The question addressed here is at which biaxial strain in the (001) plane the density of Y3NbO7 (Cmcm) comes to 5.48 g/cm³, allowing a deviation of 0.01 g/cm³. Calculations with HSE06, run in the unnamed code, are used to answer it. The settings available for runs are 0, +0.8, +1.6 and +2.4 %, and each run uses exactly one of them.

At +1.6 %, the starting point, the calculation yields 5.36 g/cm³. The value so far was too low, and since stretching a crystal usually lowers its density, the search moved to 0 %, which gave 5.48 g/cm³. The result falls within the tolerance around the target 5.48 g/cm³, which ended the search after two runs.